### Biaxial strain in the (110) plane and the density of CsAu (CsCl type)

Calculations with PBEsol in VASP 6.6.1 were used to find at which biaxial strain in the (110) plane the density of CsAu (CsCl type) came to 7.32 g/cm³, within 0.01 g/cm³. Runs were possible only at 0, +0.8, +1.6 and +2.4 %.

The first run, at 0 %, gave 7.56 g/cm³. The last value was too high. The next setting, +0.8 %, was taken from the side indicated by the fact that stretching a crystal usually lowers its density, and the run gave 7.47 g/cm³. The straight line through the two latest points met the target at about +2.13 %. At +2.4 %, the nearest available setting, the result was 7.32 g/cm³. This met the target within the tolerance. In all, three runs were made.